Target mean nearest-neighbour distance of V3Pt (Pm-3n): scan over strain along [001] under uniaxial stress

The question was at which strain along [001] under uniaxial stress the mean nearest-neighbour distance of V3Pt (Pm-3n) would come to 2.472 Å, with a tolerance of 0.001 Å. Calculations with MEAM in LAMMPS were used to answer it. Calculations were possible only at 0, +1, +2 and +3 %, so the search was restricted to these settings.

At 0 %, the first calculation gave 2.482 Å.
The first result, obtained at the end of the available range, was too high. Only one direction was left to search, and +1 % was tried next. It gave 2.478 Å.
Since the last step had not gone far enough, the next run was at +2 %. The result was 2.475 Å.
Drawing a straight line through the last two results gave about +3.0 % for the target. The run at +3 %, the nearest possible setting, gave 2.472 Å.
That result was close enough to 2.472 Å, so the search stopped after four runs.